## A search among crystals that contain selenium for a chosen minimum direct gap

Which of 9 crystals that contain selenium has a minimum direct gap of 1.317 eV, within 0.040 eV? The minimum direct gap is calculated for one candidate at a time, with PBE in PySCF 2.15.1. The structures were relaxed beforehand with PBEsol, a different method.

The table lists the known mean atomic mass of each candidate:

```
candidate    structure  mean atomic mass (u)
LiSbSe2           P3m1                    72
AlTlSe2         I4/mcm                    97
In2SeS          Pmn2_1                    85
Zn5HgTe5Se        P3m1                   104
SrSe         rock salt                    83
GeSnTeSe           R3m                    99
AgSbSe2           P3m1                    97
Ge3PbTe2Se2       C2/m                   105
Pb2SeS          Pmn2_1                   131
```

Earlier results for crystals that contain selenium show a trend. Those with a higher mean atomic mass mostly have a smaller minimum direct gap. This guides the choice. For Ge3PbTe2Se2, the first candidate, the calculation gives 0.300 eV. Too low. We move to a lower mean atomic mass and pick SrSe (83 u). The result is 2.985 eV. Too high. We move to a higher mean atomic mass and pick Zn5HgTe5Se (104 u). The result is 0.155 eV. This falls short. A lower mean atomic mass should help, so In2SeS is tried. Its mean atomic mass is 85 u, its result 1.334 eV. The result matches 1.317 eV within the tolerance. The search among the crystals stops here.